Sought: a crystal among 15 crystals that contain selenium with a density of 4.03 g/cm³, to within 0.10 g/cm³. Calculations use PBEsol in the unnamed code, one candidate after another.

Already available for each candidate is its mean atomic mass, as follows.

```
candidate    structure  mean atomic mass (u)
Ag2SeBr6         Fm-3m                  86.0
TeSe            I4/mmm                 103.3
MgZrSeC           P3m1                  51.6
Cd8Te6SeS           Cm                 111.0
Zn3Cd3SeS5        Pmm2                  64.4
Ge8Te4SeS3        R-3m                  79.2
MgTi2Se2S2        C2/m                  48.9
InAgSeS            R3m                  83.4
Ge3SnSe8            C2                  80.7
GeSn2TeSe3          P1                  96.4
In2Ag2TeSe3       Fmm2                 101.2
Mg8Te3Se4S        R-3m                  57.8
TaNbTe4Se4          P2                 110.0
Nb4SeS3          P-6m2                  68.3
Mg6TeSeS4         P3m1                  40.1
```

Earlier results for crystals that contain selenium link mean atomic mass and density: where the mean atomic mass is higher, the density is mostly higher. This rule guides the search.

Calculated first, Zn3Cd3SeS5 gives a density of 5.87 g/cm³. That lies above the target. Choosing a lower mean atomic mass leads to Mg6TeSeS4, at 40.1 u, which gives 2.69 g/cm³. By a straight line through the last two results, the target lies at a mean atomic mass of roughly 50.3 u. Next is MgZrSeC (51.6 u), with a result of 3.99 g/cm³. That meets the target: MgZrSeC, with 3.99 g/cm³, found in three runs.